**Matching a target volume per atom within crystals of three elements**

To find which of 11 crystals of three elements has a volume per atom of 15.0 Å³ within 0.9 Å³, candidates are calculated one at a time with PBE+D3(BJ) in SIESTA.

For each candidate, the mean atomic mass is already known:

```
candidate  structure  mean atomic mass (u)
Al2PN           P3m1                  24.7
MgGeN2           R3m                  31.2
LaAsO4      I4_1/amd                  46.3
In5BiSb4         R3m                 127.0
K4I3F          Pm-3m                  69.5
ZnSiN2        Pna2_1                  30.4
In2BrN           R3m                  80.9
Ga2TeSe        P-6m2                  86.5
In4Se3S         P3m1                  91.0
In2Si2O7        C2/m                  36.2
Ga2AsN         P-4m2                  57.1
```

In earlier results for crystals of three elements, mean atomic mass and volume per atom have mostly risen together, a higher mean atomic mass going with a larger volume per atom. This helps decide which candidate to try.

Starting with MgGeN2, the volume per atom comes out at 12.3 Å³. The result is below the target. The next candidate, In2Si2O7, has a higher mean atomic mass of 36.2 u and gives 12.3 Å³. That is too low, so a crystal with a higher mean atomic mass comes next: Ga2AsN, whose mean atomic mass is 57.1 u. It gives 17.0 Å³. Joining the last two results with a straight line points to a mean atomic mass of roughly 48.2 u. Of those left, LaAsO4, at 46.3 u, is nearest. It gives 15.3 Å³. That matches the target of 15.0 Å³, and the search stops with this crystal.